For NbAl4Mo (F222), we look for the pressure that gives a lattice parameter b of 8.177 Å, accepting a deviation of 0.020 Å. The runs are done with Quantum ESPRESSO 7.5 at the PBE level. The runs can only be carried out at the following settings: 0, 5, 10 and 15 GPa.

The starting point is 0 GPa, with a result of 8.430 Å. Known from physics: pressure usually shortens the lattice parameters. With the current value too high, the search moves to 5 GPa and obtains 8.297 Å. Drawing a straight line through the last two results, we expect the target near 9.5 GPa. The closest setting we can use is 10 GPa. It gives 8.183 Å. With this, the target of 8.177 Å is met within the tolerance, and the search stops.